Searching among crystals that contain silicon for a crystal with a prescribed effective hole mass

Which of 9 crystals that contain silicon has an effective hole mass of 3.46 mₑ, to within 0.09 mₑ? To answer this, the effective hole mass is calculated candidate by candidate with PW91, using SIESTA. The structures used here were not relaxed in the present calculations but had previously been relaxed with PBEsol. The table below gives, for each candidate, the band gap obtained in earlier calculations.

```
candidate            band gap (eV)
SiGe3Sn2N8 (Cm)                1.1
BaHg2Si2S7 (Pc)                2.1
Si3GeSn2 (I-4m2)               0.3
SiSn2CO8 (P3m1)                1.1
SiSnC2 (P3m1)                  0.7
SnSiO4 (C222_1)                3.0
Hf2SiGeO8 (Pm)                 2.5
Na4Zn4SiSe2C (I4mm)            0.9
Si3N4 (P31c)                   4.6
```

Among crystals that contain silicon, a larger band gap has in earlier results mostly gone together with a larger effective hole mass. The search uses this to decide which candidate to try.

1. The calculation for Na4Zn4SiSe2C, the first candidate, yields 1.41 mₑ.
2. Because the last result is too low, we move to SnSiO4, whose band gap of 3.0 eV is larger. The calculation yields 3.49 mₑ.

The crystal therefore matches the target within the tolerance and is the one the search was looking for.